Reaching a target lattice parameter b in Ta3NbSi4 (Pmmm) by varying the pressure

The question: at which pressure does the lattice parameter b of Ta3NbSi4 (Pmmm) reach 3.685 Å, within 0.003 Å? Calculations with r2SCAN in VASP answer it. Runs are available only at 0, 5, 10 and 20 GPa.

We begin at 0 GPa. The result is 3.715 Å.

At this point the value is too high. A known fact helps here: pressure usually shortens the lattice parameters. It points the search toward 10 GPa. The value for 10 GPa is 3.685 Å.

This falls within the tolerance. No further runs are needed.